**Setting the mean nearest-neighbour distance of Fe3Ni4Pt (P4/mmm) by adjusting the strain along [001] under uniaxial stress**

The aim is to find the strain along [001] under uniaxial stress at which the mean nearest-neighbour distance of Fe3Ni4Pt (P4/mmm) equals 2.4830 Å to within 0.0006 Å. I use EAM calculations carried out with LAMMPS. Only the settings -0.5, 0, +0.5 and +1 % could be computed, so the answer has to be chosen from among them.

My first run, at +0.5 %, gives 2.4786 Å. Since the result is too low and one run does not indicate the direction, I add a run at +1 %, which gives 2.4740 Å. The last two runs, joined by a straight line, put the target at roughly +0.02 %. At 0 %, the nearest available setting, I find 2.4833 Å. This is close enough to 2.4830 Å to meet the tolerance, and I stopped there.